Which of 11 crystals of two elements has a band gap of 3.41 eV, within 0.09 eV? To find out, the band gap was calculated for one candidate after another with HSE06@PBE in GPAW 26.7.0. Prior to the calculations reported here, each structure was relaxed with r2SCAN+D3(BJ).

For each candidate, the known mean atomic mass is shown in the table below.

```
candidate          mean atomic mass (u)
Bi2Se3 (Pnma)                     131.0
GaSe (P-6m2)                       74.3
Bi2S3 (R-3m)                      102.8
SnO2 (P6_3mc)                      50.2
HBr (I4mm)                         40.5
InTe (R3m)                        121.2
GeS2 (Ibam)                        45.6
HfSe2 (CdI2 type)                 112.1
SeI2 (rutile)                     110.9
SnSe2 (P6_3mc)                     92.2
AlSe (C2/m)                        53.0
```

Among crystals of two elements, previous results show that the band gap is mostly smaller where the mean atomic mass is higher, so the choice was guided by the mean atomic mass.

I began with HBr, which gives 5.41 eV.

As this is too high, a crystal with a higher mean atomic mass was needed, and SnSe2, at 92.2 u, gives 1.06 eV.

A linear estimate based on the last two results suggests a mean atomic mass of about 64.3 u. Of the remaining crystals, GaSe (74.3 u) lies nearest to this, and its result is 1.72 eV.

Since the result is too low, I moved to SnO2, whose mean atomic mass is lower at 50.2 u, and this gives 3.37 eV.

SnO2 comes out at 3.37 eV, which meets the target of 3.41 eV, so four runs were enough.